# A search among crystals that contain cobalt for a given longitudinal speed of sound

Among 17 crystals that contain cobalt, one with a longitudinal speed of sound of 5.070 km/s (tolerance 0.100 km/s) is sought. Candidates are calculated one after the other with SevenNet-l3i5 in SevenNet. To guide the choice, the table below gives the known mean atomic mass of every candidate.

| candidate | structure | mean atomic mass (u) |
|---|---|---|
| MnCoNi2 | P2/m | 57.8 |
| TaCo2Cu | P4/mmm | 90.6 |
| CoCu2 | I4/mmm | 62.0 |
| Al6CoCu2Ag | P3m1 | 45.6 |
| FeCo2Si6 | P-3m1 | 38.0 |
| Al3Co | Cu3Au type | 35.0 |
| CoCuPt | P3m1 | 105.9 |
| V4Co2Ni2Si3Ge | Fmm2 | 49.7 |
| CrCoTe2 | P-3m1 | 91.5 |
| CoNi4Ru3 | P2/m | 74.6 |
| CoNi2IrSi8 | P2/m | 49.4 |
| CoNiSbAs | P3m1 | 78.6 |
| FeCoPt6 | P4mm | 160.7 |
| CoNi3Cu8 | Pm-3m | 61.9 |
| MgCoCu2O4 | Cm | 34.3 |
| CoNiCu2 | P4mm | 61.2 |
| Mn3Co2Pt5 | P2/m | 125.8 |

For crystals that contain cobalt, previous results indicate that the longitudinal speed of sound is mostly lower where the mean atomic mass is higher. This trend is used to choose candidates.

1. Starting with MnCoNi2, we obtain a longitudinal speed of sound of 5.541 km/s.
2. Since the value is too high, the next candidate is CoNi4Ru3, with a higher mean atomic mass of 74.6 u. Its result is 5.891 km/s.
3. Against expectation, the result for CoNi4Ru3 is further off. The mean atomic mass is only a rough guide, and the search proceeds. To bring the value down, we go to a higher mean atomic mass. The candidate CoCuPt, at 105.9 u, gives 5.064 km/s.

This crystal therefore meets the requirement, which completes the search.